## Going through crystals of space group I4/mcm for one with the wanted volume per atom

Looking for a volume per atom of 13.33 Å³ within 0.50 Å³ among 11 crystals of space group I4/mcm, calculating one candidate at a time with revTPSS in VASP.

The mean atomic mass of each candidate is already known:

```
candidate  mean atomic mass (u)
InTlSe2                     119
GaTlSe2                     108
Ti2Rh                        66
MnGe2                        67
SrTiO3                       37
Zr2Rh                        95
RhPb2                       172
Hf2Rh                       153
TiV4Si3                      42
MnSi2                        37
TaV4Si3                      59
```

Earlier work on crystals of space group I4/mcm suggests a rule of thumb: where the mean atomic mass is higher, the volume per atom is mostly larger too. We follow it here.

1. First candidate: InTlSe2, with a volume per atom of 27.73 Å³.
2. Too high, so we chose SrTiO3, with a lower mean atomic mass of 37 u. It gives 12.11 Å³.
3. Going by a linear estimate, the target sits at a mean atomic mass of about 43 u. We ran TiV4Si3 (42 u), the closest left, and got 13.06 Å³.

This one fits 13.33 Å³ within the tolerance, so the search ends here after three runs.